GdMgHgPt (F-43m): volume per atom as controlled by pressure

The question addressed here is what pressure gives GdMgHgPt (F-43m) a volume per atom of 20.694 Å³, to within 0.050 Å³. Each step is a calculation with MACE-MPA-0, carried out in MACE. The available settings are limited to 0, 1.5, 3 and 4.5 GPa.

Run 1 is at 0 GPa and gives 21.431 Å³. The current value is too high, and pressure lowers the volume per atom. The search therefore continued with 1.5 GPa, which produced 21.044 Å³. A straight line through the last two runs reaches the target at about 2.9 GPa. The nearest available setting is 3 GPa, which gives 20.701 Å³. That lies close enough to 20.694 Å³, and the search stops after three runs.